Finding the thickness of a film with (11-20) faces at which Hf3N2 (R3m) reaches a given surface energy

Using SevenNet-0 in SevenNet, we search for the thickness of a film with (11-20) faces at which the surface energy of Hf3N2 (R3m) lies within 0.003 J/m² of 1.481 J/m². Runs are available only at 4.8, 6.4, 8 and 9.6 Å, and no intermediate settings may be used.

The first run, at 4.8 Å, gives 1.667 J/m².

The first run sat at the very edge of the available settings, and its value came out too high. That leaves only one direction in which to move, so the next run uses 6.4 Å. The result is 1.487 J/m².

We are closer but not yet there, so we continue in the same direction to 8 Å, where we find 1.480 J/m².

That is close enough to 1.481 J/m² to meet the tolerance, and the search is therefore finished.